At which pressure does the minimum direct gap of Cs2Pb2I3Cl3 (Pmm2) reach 1.77 eV, within 0.01 eV? We answer this with PBEsol calculations in SIESTA 5.4.2. Before the calculations, each structure was relaxed using PBE. Only the settings 0, 0.5, 1 and 1.5 GPa are available for runs.

A first run at 0 GPa returns 1.82 eV.

The first result, taken at an end of the range, was too high. This leaves only one direction open. Running with 0.5 GPa gives 1.77 eV.

This falls within the tolerance. The search is complete after two runs.